Which of 8 crystals of 5 elements has a formation energy of -3.6385 eV/atom, within 0.1000 eV/atom? The formation energy is calculated with LDA in VASP, one candidate at a time.

Earlier calculations give the volume per atom of each candidate, as listed in the table below.

| candidate | structure | volume per atom (Å³) |
|---|---|---|
| BaSrHfSnO6 | P4/mmm | 13.5 |
| GaInB2Sb2P2 | P3m1 | 19.8 |
| Ta2W2Mo2As5P | Cm | 15.8 |
| SrZrTiPbO6 | I-4 | 12.6 |
| NbGa4Fe2WGe4 | I-42m | 15.3 |
| Ba2Ca2HfTi3O12 | P-4 | 12.0 |
| CrGa4Fe2WGe4 | I-42m | 14.7 |
| Al2Ga2In4Sb5As3 | Pm | 28.6 |

In crystals of 5 elements, as earlier results show, the formation energy is mostly higher where the volume per atom is larger. This points to which candidate to take.

Our first choice is BaSrHfSnO6, and its formation energy is -3.2142 eV/atom.

The value exceeds the target, which points to a crystal with a smaller volume per atom. Ba2Ca2HfTi3O12 has 12.0 Å³, and its calculation gives -3.5721 eV/atom.

Its value matches the target of -3.6385 eV/atom within the tolerance, and the search stops after two runs.